Calculations with r2SCAN, run in the unnamed plane-wave code, can tell us at which biaxial strain in the (111) plane the volume per atom of MgO (rock salt) comes to 9.52 Å³, within a tolerance of 0.03 Å³. Only the following settings can be computed: -1.5, 0, +1.5 and +3 %.

The first run, at 0 %, gives 9.29 Å³. The value so far is too low. Since stretching a crystal usually gives it more volume, the next setting to try is +3 %, on the side this points to. It gives 9.76 Å³.

The last two points, joined by a straight line, suggest about +1.5 %. So the next run is at +1.5 %, the nearest setting, with a result of 9.52 Å³. That result lies within the tolerance, and the search ends here, after three runs.